Finding the strain along [100] under uniaxial stress that gives Co3NiSi8 (Cmmm) the wanted volume per atom

This section asks which strain along [100] under uniaxial stress gives Co3NiSi8 (Cmmm) a volume per atom of 12.869 Å³, within 0.009 Å³. Each run is a PBE calculation in VASP. The choice is restricted to the settings -1, 0, +1 and +2 %, since runs are possible at these values only.

We start at 0 %, which gives 12.892 Å³. It is well established that stretching a crystal usually gives it more volume. With the current value too high, the sensible next choice is −1 %, and it yields 12.849 Å³. No available setting works here. The neighbouring settings −1 % and 0 % bracket the target of 12.869 Å³, yet both miss it by more than the tolerance. The closest result comes from −1 %, at 12.849 Å³. Drawing a straight line between the two results puts the target at roughly −0.5 %.